Task: find the biaxial strain in the (100) plane at which the volume per atom of Si3GeSnC3 (Cm) reaches 13.91 Å³, within 0.02 Å³. Calculations with PET-OMat-S in UPET. Runs are available only at -0.5, 0, +0.5 and +1 %.

At 0 %: 14.02 Å³. -0.5 % was chosen next because stretching a crystal usually gives it more volume and the value so far is too high. It gives 13.91 Å³. The result is close enough to 13.91 Å³. Search ends.